### Pressure as a route to a target mean nearest-neighbour distance in Sr2MgNb2PbO9 (P-3m1)

The pressure is varied until the mean nearest-neighbour distance of Sr2MgNb2PbO9 (P-3m1) comes to 2.1136 Å, within 0.0030 Å. The runs use PET-OMat-S in UPET. Only 0, 5, 10, 15 and 20 GPa are possible as settings for the runs.

A first run at 0 GPa gives 2.1622 Å. The current result is too high, and pressure usually brings the atoms closer together. The search therefore continues with 10 GPa, which gives 2.1295 Å. A straight line through the last two points crosses the target at about 14.9 GPa. Of the available settings, 15 GPa is nearest. It gives 2.1152 Å. This is within the tolerance. The search is complete.